For HfTi2TaSi4 (Pmm2), we search for the pressure that gives a volume per atom of 14.86 Å³ within 0.05 Å³, using PBE in VASP. For this question, the data set offers runs at 0, 3, 6 and 9 GPa and nowhere else.

At 0 GPa, the first calculation yields 15.84 Å³.

The current value is too high, and pressure lowers the volume per atom. The search therefore continues with 3 GPa, where it finds 15.43 Å³.

A linear estimate from the last two runs puts the target near 7.2 GPa. We run at 6 GPa, the closest setting available, and obtain 15.12 Å³.

The last two runs, joined by a straight line, point to about 8.5 GPa. The closest available setting, 9 GPa, gives 14.83 Å³.

That matches the target of 14.86 Å³ within the tolerance, and the search ends after four runs.